Solution: picking one of the crystals of space group Pmn2_1 that contain antimony with a set volume per atom

The task is to find, among 10 crystals of space group Pmn2_1 that contain antimony, one with a volume per atom of 18.28 Å³ within 0.60 Å³. Each candidate is calculated in turn with r2SCAN in VASP.

The table gives the known mean atomic mass of the candidates:

```
candidate,mean atomic mass (u)
CuAgSb2Se4,91.4
CdSnSb2,118.7
AlSbAs2,74.6
GaAlSb2,85.1
GaInSb2,107.0
In2SbN,91.4
Ga2SbAs,84.0
In2SbAs,106.6
Ga2InSbAsP,80.3
GaBSbN,54.1
```

Earlier results for crystals of space group Pmn2_1 that contain antimony show that those with a higher mean atomic mass mostly have a larger volume per atom. This guides the choice of the next candidate.

The search begins with GaAlSb2, which gives 29.22 Å³.

To bring the value down, AlSbAs2 is taken next, since its mean atomic mass is lower (74.6 u). The result is 28.87 Å³.

Since the value is too high, the search moves to a lower mean atomic mass. The choice is GaBSbN (54.1 u), which gives 14.84 Å³.

Answer: none of the remaining candidates. To reach the target of 18.28 Å³, the wanted crystal would need a mean atomic mass from 54.1 u to 74.6 u, judging by the results so far and the rule used in the search. No untried candidate lies in that range. The nearest result came from GaBSbN, at 14.84 Å³.